Among 10 crystals that contain nickel, we look for one with an elastic constant C11 of 276.6 GPa within 10.0 GPa, calculating the elastic constant C11 with MACE-MPA-0 in MACE 0.3.16 for one candidate at a time.

The following table shows the volume per atom of each candidate, taken from earlier calculations.

| candidate | structure | volume per atom (Å³) |
|---|---|---|
| NiCu2Ru | I4/mmm | 12.32 |
| Ni2AuSn | F-43m | 15.26 |
| Co2Ni2Pt3Ru | P4mm | 13.18 |
| Fe2NiCu | P3m1 | 11.85 |
| Zn4CdNiAu2 | R-3m | 15.62 |
| NiCu3Ag2Sn2 | R3m | 16.00 |
| MnNi4Cu3 | I4/mmm | 11.70 |
| NiCu2Ag | P4mm | 13.26 |
| CoNi2Ru | R3m | 11.88 |
| Mn2CoNi2 | I4mm | 10.95 |

Earlier results establish a rule that holds for crystals that contain nickel: as the volume per atom rises, the elastic constant C11 mostly falls. This rule steers the search. We begin with Fe2NiCu, which gives 212.0 GPa. The result is too low. A smaller volume per atom points to Mn2CoNi2, with 10.95 Å³, and the calculation gives 330.3 GPa. A straight line through the last two results puts the target at a volume per atom of about 11.36 Å³. Of the remaining candidates, MnNi4Cu3 comes closest, with 11.70 Å³, and gives 281.3 GPa. The calculation for MnNi4Cu3 gives 281.3 GPa, which meets the target. The search takes three runs.